### Data on crystals of space group Cm that contain phosphorus: selection by estimated Vickers hardness

Which of 10 crystals of space group Cm that contain phosphorus has an estimated Vickers hardness of 6.13 GPa, within 0.10 GPa? The estimated Vickers hardness is calculated for one candidate at a time, with PET-OMat-S in UPET 0.3.1. For each candidate, the formation energy had already been calculated. These values are collected in the table below.

| candidate | formation energy (eV/atom) |
|---|---|
| AlGaInP3 | -0.4198 |
| In4SbP3 | -0.1687 |
| Al6Sb3AsP2 | -0.2960 |
| Al6AsP5 | -0.6015 |
| Al5As2P3 | -0.5656 |
| Al2AsP | -0.5471 |
| Al5Sb2As2P | -0.3445 |
| In5Sb2AsP2 | -0.1577 |
| AlIn2As2P | -0.3233 |
| Al5GaAs4P2 | -0.4961 |

Earlier results for crystals of space group Cm that contain phosphorus show that those with a higher formation energy mostly have a lower estimated Vickers hardness. This was used to guide the choice of candidates.

For the first candidate, Al6AsP5, a value of 6.91 GPa is found.

A crystal with a higher formation energy is required, as the last value is too high. Al5GaAs4P2, whose formation energy is -0.4961 eV/atom, yields 6.28 GPa.

A straight line through the last two results puts the target at a formation energy of about -0.4710 eV/atom. Of the remaining candidates, AlGaInP3 comes closest (-0.4198 eV/atom), and it gives 6.15 GPa.

The target 6.13 GPa is thereby met, so this crystal was taken as the one looked for.